A set Fermi velocity sought among crystals with the rock-salt structure

Task: find which of 8 crystals with the rock-salt structure had a Fermi velocity of 8.874 ×10⁵ m/s, within 0.200 ×10⁵ m/s. The Fermi velocity was calculated with LAK in VASP 6.6.1, one candidate at a time.

Listed below is the mean atomic mass of each candidate, known in advance.

```
candidate  mean atomic mass (u)
PtSb                     158.42
CeN                       77.06
YTe                      108.25
TiN                       30.94
ZrO                       53.61
GeC                       42.32
VC                        31.48
GaAs                      72.32
```

The next candidate was chosen using earlier results for crystals with the rock-salt structure, in which a higher mean atomic mass mostly came with a higher Fermi velocity.

The search began with GeC. Result: 6.982 ×10⁵ m/s.

To bring the value up toward the target, a higher mean atomic mass was tried: GaAs, at 72.32 u, which gave 8.951 ×10⁵ m/s.

That matched the target of 8.874 ×10⁵ m/s within the tolerance, and the search among crystals stopped here.